We determine the biaxial strain in the (100) plane at which the volume per atom of Al6Ni3PtRh2 (Pmm2) reaches 13.172 Å³ to within 0.030 Å³, using PET-MAD-S 1.6 calculations in UPET. Runs are available exclusively at 0, +1.5, +3 and +4.5 %, and no intermediate settings were examined.

An initial run at 0 % yields 12.830 Å³. The present value is too low. Because stretching a crystal usually gives it more volume, the appropriate next setting is +3 %, and this yields 13.180 Å³. The target is reproduced within the tolerance, and the search terminates at this point.